**Search over biaxial strain in the (001) plane for a given volume per atom of Ti2TaNbSi8 (Pm)**

The aim is to find the biaxial strain in the (001) plane at which the volume per atom of Ti2TaNbSi8 (Pm) reaches 14.81 Å³, within 0.01 Å³. This is determined from PET-OMat-S calculations in UPET. No runs can be made at settings other than 0, +0.5, +1 and +1.5 %.

The initial run is at 0 %. It gives 14.72 Å³. The next run uses +1 % and gives 14.90 Å³. It was chosen because the value so far is too low and stretching a crystal usually gives it more volume. A straight line through the last two runs reaches the target at about +0.50 %. The nearest available setting is +0.5 %, which gives 14.81 Å³. This run is within the tolerance. No further settings are tried.